Runs with rev-vdW-DF2 in VASP are used to find a crystal with a bulk modulus of 58.99 GPa, within 3.00 GPa. There are 9 crystals that contain boron to choose from, and they are calculated one at a time.

Previous calculations provide the formation energy of all candidates. The table below lists them.

| candidate | formation energy (eV/atom) |
|---|---|
| B3AsN2 (R32) | -0.54 |
| B3PN2 (R32) | -0.67 |
| Al5BN6 (P-62m) | -1.03 |
| BN (zinc blende) | -1.37 |
| B3AsN2 (Cm) | -0.50 |
| BSb (P-6m2) | 0.88 |
| InBAsN (Amm2) | -0.07 |
| GaB5N6 (P-62m) | -1.03 |
| B3SbN2 (R32) | -0.37 |

Within crystals that contain boron, the bulk modulus is mostly lower where the formation energy is higher. This rule from earlier results directs the search.

A first calculation for Al5BN6 yields a bulk modulus of 103.38 GPa. The target is lower than this. A higher formation energy is needed. B3PN2, with -0.67 eV/atom, yields 58.09 GPa. The tolerance is met. The search ends after two runs.